The question is which biaxial strain in the (001) plane gives Ni2PdRuGe4 (Pm) a volume per atom of 14.04 Å³, with a tolerance of 0.02 Å³. PBEsol calculations in Quantum ESPRESSO 7.5 settle it. Only the settings -2.25, -1.5, -0.75 and 0 % are available for calculation, and no values in between can be run.

The search begins at -0.75 %, with a result of 14.07 Å³. It is known that stretching a crystal usually gives it more volume. Because the current value is too high, the next run used -1.5 % and obtained 13.98 Å³. The search ends without a match. The target of 14.04 Å³ lies between the results for -1.5 % and -0.75 %, which are adjacent settings, yet both miss the tolerance. Of the two, -0.75 % comes closest with 14.07 Å³. Linear interpolation puts the target near -1.00 %.